**Determination of the strain along [010] under uniaxial stress yielding a specified band gap for HfSnO4 (Cmmm)**

Calculations with rSCAN in VASP 6.6.1 were used to find the strain along [010] under uniaxial stress at which HfSnO4 (Cmmm) attains a band gap of 3.063 eV, within 0.006 eV. The geometries were taken from an earlier relaxation with PBEsol. Calculations can be performed only at the following settings: -2, -1, 0, +1 and +2 %.

The calculation at 0 %, the first of the series, gave 3.015 eV. As the value was too low and the direction of change was not yet known, a second run was made at +1 %. It gave 2.982 eV. According to a straight line through the two latest results, the target lies at about -1.5 %. At -1 %, the nearest possible setting, 3.043 eV was obtained. A straight line through the last two runs reaches the target at about -1.7 %. The nearest available setting, -2 %, gave 3.066 eV. At -2 %, the result of 3.066 eV satisfies the target of 3.063 eV, so that four runs sufficed.